Search over pressure for a target volume per atom in Ta2NbVO10 (Amm2)

At what pressure does the volume per atom of Ta2NbVO10 (Amm2) come to 14.4 Å³, within 0.2 Å³? To answer this, we ran calculations with PBE in VASP at a sequence of settings. The set of settings we were able to run comprises 0, 5, 10, 15 and 20 GPa and nothing else.

At 0 GPa, the first calculation returned 16.8 Å³. Since pressure lowers the volume per atom, and the value found so far was too high, the search shifted to 5 GPa, where the result was 15.8 Å³. From a linear estimate based on the last two runs we expected the target at about 12.0 GPa, so we ran at 10 GPa, the closest setting available, and obtained 15.0 Å³. A straight line through the last two runs reaches the target at about 13.7 GPa. The nearest available setting is 15 GPa, and the run there gave 14.3 Å³. Since this is within the tolerance, the search was complete.